Question: which pressure gives CO2 (Cmce) a minimum direct gap of 7.106 eV, to within 0.020 eV? Runs with ABINIT at the LDA level settle it. Prior to these runs, each structure was relaxed with HSE06+D3. Runs are available only at 0, 0.5, 1 and 2 GPa.

First result: 6.935 eV, at 1 GPa. The value is too low. With only one point, the direction is unclear, so we try 0.5 GPa, which gives 6.840 eV. A straight line through the last two runs reaches the target near 1.90 GPa. The nearest available setting, 2 GPa, gives 7.099 eV. That is within tolerance, so no further run is needed. The search took three runs.

In order of execution, the runs were as follows.

| pressure (GPa) | minimum direct gap (eV) |
|---|---|
| 1 | 6.935 |
| 0.5 | 6.840 |
| 2 | 7.099 |